Using PET-OMAD-S+D3(BJ) in UPET, I searched for the biaxial strain in the (0001) plane at which AlGaInP3 (P3m1) has a volume per atom of 22.0 Å³, to within 0.1 Å³. The available runs cover -2, -1, 0, +1 and +2 % and nothing in between.

My first calculation is at +1 %. It gives 21.6 Å³.

At this point the value was too low, and it is known that stretching a crystal usually gives it more volume. Following that, I tried +2 %, which gave 22.0 Å³. That is close enough, so no further runs were needed.